Which of 11 crystals that contain indium has a formation energy of −0.453 eV/atom, within 0.060 eV/atom? The formation energy is calculated with PBEsol in VASP, one candidate at a time. Candidates with their known mean atomic mass:

```
candidate	structure	mean atomic mass (u)
AlGaInP3	Imm2	51
InCoF4	P-43m	42
Al2GaIn9N12	P31m	55
Al2In5N7	C2	52
GaIn3SbP3	Pmm2	79
InAuPdSb	P3m1	135
AlInSe3	R-3c	76
In4Br3N3	Cm	74
InCuTeS	I2_12_12_1	85
Ga3In3WO12	R3	49
GaIn2Cu3O6	P-3m1	49
```

Within crystals that contain indium, earlier results suggest that a higher mean atomic mass mostly means a higher formation energy. Candidates picked with that in mind.

1. The first crystal calculated is In4Br3N3, giving −0.096 eV/atom.
2. Too high, so next a crystal with a lower mean atomic mass: Al2GaIn9N12 (mean atomic mass 55 u), which gives −0.252 eV/atom.
3. Going to a lower mean atomic mass because the value is too high: Ga3In3WO12, mean atomic mass 49 u, result −1.838 eV/atom.
4. From a linear estimate the target should lie at a mean atomic mass of about 54 u. The nearest candidate still untried is Al2In5N7, at 52 u, which gives −0.417 eV/atom.

Match found: this is the crystal that was looked for. Search closed.